Which share of As replaced by Bi gives NiAsP (Pca2_1) the right density of states near the Fermi level

So, for NiAsP (Pca2_1): which share of As replaced by Bi brings its density of states near the Fermi level to 0.46 states/eV per atom, to within 0.01 states/eV per atom? We'll work it out with PBEsol, using VASP 6.6.1. We can only run it at 0, 25, 50, 75 and 100 %, so those are the settings to pick from.

Starting at 50 %, we get 0.36 states/eV per atom. The value is below the target, but one run doesn't tell us which way to move. At 25 % we get 0.32 states/eV per atom. The last change went the wrong way. On the other side, at 75 %, we get 0.41 states/eV per atom. Right direction, not enough. Next we try 100 %, further along, and get 0.46 states/eV per atom. So we're within the tolerance, and that ends the search.